The biaxial strain in the (100) plane is sought at which the density of In6As5P (Cm) comes to 5.665 g/cm³, to within 0.010 g/cm³. Runs use r2SCAN with the unnamed plane-wave code. Calculations are available only at -4.5, -3, -1.5 and 0 %.

First run: 0 %, giving 5.406 g/cm³. The last result is too low. As stretching a crystal usually lowers its density, the next candidate is -1.5 %, whose run gives 5.483 g/cm³. By linear estimate from the last two runs, the target lies near -5.0 %. The run at -4.5 %, the closest setting available, gives 5.659 g/cm³. With this run the target of 5.665 g/cm³ is reached within the tolerance, after three runs in all.